Which pressure gives GaCuO2 (P3m1) a lattice parameter c of 5.499 Å, within 0.002 Å? Runs with SevenNet-l3i5 in SevenNet 0.13.0 are carried out until this is settled. Calculations can be carried out only at the following settings: 0, 2, 4 and 6 GPa.

At 6 GPa, the calculation yields 5.479 Å. It is known that pressure usually shortens the lattice parameters. With the present value too low, the search therefore continues with 2 GPa, and the result is 5.498 Å. The result falls within the tolerance, and the search stops after two runs.